The task is to find the strain along [100] under uniaxial stress that brings the density of W3MoS8 (Imm2) to 7.52 g/cm³, within 0.01 g/cm³. Each run uses LDA in SIESTA 5.4.2. Runs are possible at -4.5, -3, -1.5 and 0 % only.

The search begins at 0 %, which yields 7.37 g/cm³. The current value is too low. It is known that stretching a crystal usually lowers its density. This points the search to −1.5 %, and the run there gives 7.44 g/cm³. By a linear estimate from the last two runs, the target lies at about −3.2 %. At the nearest setting, −3 %, the result is 7.52 g/cm³. This meets the target of 7.52 g/cm³ within the tolerance, so no further run follows.